We search 12 crystals that contain lutetium for one with a formation energy of -2.6259 eV/atom to within 0.1000 eV/atom, computing each candidate in turn with PBEsol in VASP 6.6.1. Below, each candidate is given with its volume per atom from prior calculations.

| candidate | structure | volume per atom (Å³) |
|---|---|---|
| EuLuV2Se8 | I-4m2 | 27.00 |
| Lu2Pd2Si | P4/mbm | 18.95 |
| Lu2Pt2BiSb | R3m | 22.95 |
| LuMn2AlAs | I4mm | 15.79 |
| LuGa2InO6 | R3 | 11.29 |
| LuScP2O8 | I-4m2 | 10.97 |
| LuTaGe2O6 | P4/mmm | 13.57 |
| Lu2MgSnO6 | P4/mmm | 11.78 |
| LuYAl2O6 | Imm2 | 10.00 |
| LaLu3Y2O9 | Cm | 13.55 |
| LaLuY2O6 | P3m1 | 13.64 |
| LuZnSn | half-Heusler | 22.16 |

Prior data on crystals that contain lutetium link a larger volume per atom with a higher formation energy in most cases. This relation directs the search. Starting with LuMn2AlAs, we obtain a formation energy of -0.4319 eV/atom. To lower the result, the search moves to a smaller volume per atom with LuYAl2O6 (10.00 Å³), which gives -3.4105 eV/atom. The last two results, joined by a straight line, point to a volume per atom of roughly 11.53 Å³. LuGa2InO6, with 11.29 Å³, is nearest among those left and returns -2.3087 eV/atom. Linear estimation gives a volume per atom of about 10.92 Å³ for the target. Among the candidates left, LuScP2O8 lies nearest at 10.97 Å³, and its result is -3.0550 eV/atom. Outcome of the search: no match. The guiding rule and the data so far call for a volume per atom between 10.97 Å³ and 11.29 Å³. No untried candidate lies in this window. Across four runs, the closest value, -2.3087 eV/atom, was obtained for LuGa2InO6.